We want to find, among 14 crystals of three elements, one with a Debye temperature of 532.0 K (within 10.0 K). Each candidate is calculated in turn using MACE-MPA-0 in MACE. The volume per atom values below come from earlier calculations, one for each candidate.

```json
[
  {"candidate": "Zr2CN4", "structure": "P-3m1", "volume per atom (Å³)": 12.816},
  {"candidate": "Hf5C4N", "structure": "R-3m", "volume per atom (Å³)": 12.368},
  {"candidate": "AlCo2Sb", "structure": "Pmn2_1", "volume per atom (Å³)": 14.229},
  {"candidate": "Ti2NiMo", "structure": "P4/mmm", "volume per atom (Å³)": 14.836},
  {"candidate": "CsGeBr3", "structure": "cubic perovskite", "volume per atom (Å³)": 35.728},
  {"candidate": "Ta2Al5Ru", "structure": "P4/mmm", "volume per atom (Å³)": 15.553},
  {"candidate": "Hf3CN2", "structure": "I4/mmm", "volume per atom (Å³)": 11.823},
  {"candidate": "ZrCdO3", "structure": "R3c", "volume per atom (Å³)": 13.522},
  {"candidate": "AlPd2Si2", "structure": "P-3m1", "volume per atom (Å³)": 15.639},
  {"candidate": "Hf5Ti3N8", "structure": "C2/m", "volume per atom (Å³)": 10.977},
  {"candidate": "Ti2NiRh", "structure": "P4/mmm", "volume per atom (Å³)": 14.307},
  {"candidate": "TiTaRu2", "structure": "P4/mmm", "volume per atom (Å³)": 15.152},
  {"candidate": "Co3IrSi4", "structure": "R3", "volume per atom (Å³)": 11.468},
  {"candidate": "InCuSe2", "structure": "Amm2", "volume per atom (Å³)": 25.430}
]
```

Earlier results show that, for crystals of three elements, those with a larger volume per atom mostly have a lower Debye temperature. The choice of candidates follows this.

I started with Ti2NiMo, whose Debye temperature comes out as 336.5 K. Since the result is too low, I moved to a crystal with a smaller volume per atom, namely Co3IrSi4 (11.468 Å³), which gives 536.6 K. So this is the one, and the search ends after two runs.